We want to find, among 8 crystals of space group Cc, one with an effective electron mass of 0.494 mₑ, give or take 0.010 mₑ. I calculate the effective electron mass with r2SCAN in VASP for one candidate after the other. Before these calculations, the structures had been relaxed with PBE. From earlier calculations, the band gap of each candidate is already known. Here they are:

\begin{tabular}{lr}
\hline
candidate & band gap (eV) \\
\hline
InP3O9 & 5.07 \\
GeO2 & 3.99 \\
SiO2 & 6.17 \\
SiGeN2O & 4.24 \\
SnO2 & 2.58 \\
GeSeS & 2.32 \\
Na3WN3 & 2.05 \\
SnSiO4 & 3.38 \\
\hline
\end{tabular}

Among crystals of space group Cc, a larger band gap has mostly gone with a smaller effective electron mass in earlier results. That helped decide which candidate to try.

Starting with SiGeN2O, the result was 0.415 mₑ.

The result lies below the target. The next candidate was SnSiO4, with a smaller band gap of 3.38 eV, and it gave 0.744 mₑ.

A linear estimate from the last two results points to a band gap of about 4.03 eV. I took GeO2, the nearest of those left with 3.99 eV, and got 0.488 mₑ.

Since that is close enough to 0.494 mₑ, this crystal is the one the search was meant to find, and the search ends after three runs.